Search over 11 crystals that contain niobium. Target density of states near the Fermi level: 0.306 states/eV per atom within 0.020 states/eV per atom. Each candidate is a separate r2SCAN calculation in VASP 6.6.1. For each candidate, the mean nearest-neighbour distance is already known from earlier calculations. The values are:

| candidate | mean nearest-neighbour distance (Å) |
|---|---|
| ZrNbGe2O6 (P4/mmm) | 2.162 |
| Nb3Ir3Si2GeSn (Pm) | 2.495 |
| TiNbN2 (Pmm2) | 2.178 |
| Nb2W5 (C2/m) | 2.752 |
| NbMo3 (P2_1/m) | 2.636 |
| TiNbWSi6 (P2) | 2.532 |
| Ti2Ta2NbC5 (Imm2) | 2.194 |
| Ti3Nb2Cu5 (P3m1) | 2.642 |
| Nb3Sn (Cu3Au type) | 2.979 |
| BaNaNbBiO6 (F-43m) | 2.199 |
| ZrNb2N3 (I4/mmm) | 2.190 |

Among crystals that contain niobium, a larger mean nearest-neighbour distance mostly goes with a higher density of states near the Fermi level. This is known from earlier results. The search uses it to pick candidates.

Candidate 1 is BaNaNbBiO6. The calculated density of states near the Fermi level is 0.171 states/eV per atom. Too low. So the next pick has a larger mean nearest-neighbour distance. TiNbWSi6, with 2.532 Å, gives 0.324 states/eV per atom. The target was 0.306 states/eV per atom. This crystal meets it. No further candidates are needed.